Target: a volume per atom of 12.6 Å³, within 0.1 Å³, among 11 crystals that contain ruthenium. Each candidate is calculated in turn with LDA in Quantum ESPRESSO.

Known in advance for all candidates is the mean atomic mass, given in the following table.

```
candidate	structure	mean atomic mass (u)
NbIrRu2	P4/mmm	121.82
RuSi	P2_13	64.58
Ti5AlRuC3	R3m	40.34
AgIrRuMo	P3m1	124.28
Co2RuSi3	P4/mmm	50.53
GaRu	CsCl type	85.40
Hf2AlRu3	P-3m1	114.53
CoRhRu2	P2/m	91.00
AlCo2Ru	Heusler	61.48
Sr2CaRu3O9	Cmmm	44.17
NiRuSi4	P4/mmm	45.35
```

The choice was guided by earlier results for crystals that contain ruthenium: where the mean atomic mass is higher, the volume per atom is mostly larger as well.

The first candidate is GaRu, with a volume per atom of 13.0 Å³.

Above target, so the next candidate has a lower mean atomic mass: RuSi at 64.58 u, giving 12.7 Å³.

This crystal meets the target. The search was completed in two runs.